**Which of the films with (11-20) faces has the required ionisation energy?**

We are given 10 films with (11-20) faces and wish to find one whose ionisation energy lies within 0.060 eV of 6.227 eV. The ionisation energy is computed for a single candidate at a time, with rSCAN in VASP 6.6.1. It should be borne in mind that the atomic positions and cell shapes come from a prior relaxation with PBEsol. The following table lists the band gap of the candidates, as found in earlier calculations.

```
candidate	crystal structure	film	band gap (eV)
AlInP2(11-20)	R3m	8.0 Å	1.72
GaAlSb2(11-20)	R3m	13.0 Å	0.77
LiAlO2(11-20)	R-3m	9.8 Å	4.10
CdHgS2(11-20)	–	8 Å, S at the surface	1.71
Al2PN(11-20)	R3m	3.5 Å	3.08
BiSb(11-20)	R3m	13.3 Å	0.32
Al2SbP(11-20)	R3m	4.1 Å	2.10
Sn2PbTe2Se(11-20)	P3m1	8.8 Å	0.79
Al2AsP(11-20)	R3m	9.9 Å	1.14
Cd2HgSeS2(11-20)	P3m1	8.4 Å	1.56
```

Among films with (11-20) faces, a larger band gap has mostly gone with a higher ionisation energy in earlier results, and this guides which candidate to try.

1. For the first candidate, Cd2HgSeS2(11-20), we obtain an ionisation energy of 6.014 eV.
2. The result is below the target. The next candidate should have a larger band gap, and Al2SbP(11-20), at 2.10 eV, gives 5.830 eV.
3. The value for Al2SbP(11-20) lies further from the target than before. The band gap is evidently not all that counts, and we proceed. To bring the value up, we move to Al2PN(11-20), whose band gap of 3.08 eV is larger. Its result is 6.187 eV.

This is the crystal we were looking for, so the search ends here.